The band gap as a search criterion across crystals of three elements

We search 11 crystals of three elements for a band gap of 1.974 eV. The tolerance is 0.200 eV. Candidates are calculated one after the other with mBJ in VASP 6.6.1. All geometries had been optimized with PBE before this work.

Below, each candidate appears with its known mean atomic mass.

\begin{tabular}{lr}
\hline
candidate & mean atomic mass (u) \\
\hline
Ga3InP4 (P-43m) & 56.0 \\
HfSi2O6 (C2) & 36.7 \\
ScAuF4 (R-3m) & 53.0 \\
Ga3InAs4 (P-43m) & 78.0 \\
Mg2SeS (P-4m2) & 39.9 \\
MgMn2Se3 (Cmcm) & 61.8 \\
Mn3CdTe4 (R3m) & 98.5 \\
Ge2CO6 (C222) & 28.1 \\
Ga3InO6 (Cm) & 42.0 \\
SiGeS4 (I-4) & 38.2 \\
Sc3GaN4 (Pm) & 32.6 \\
\hline
\end{tabular}

The choice follows a trend from earlier results for crystals of three elements: where the mean atomic mass is higher, the band gap is mostly smaller. First, Ga3InO6: the band gap is 3.435 eV. Since the value is too high, we try Ga3InP4. Its mean atomic mass of 56.0 u is higher. The result is 2.066 eV. This crystal is the one sought, and the search stops.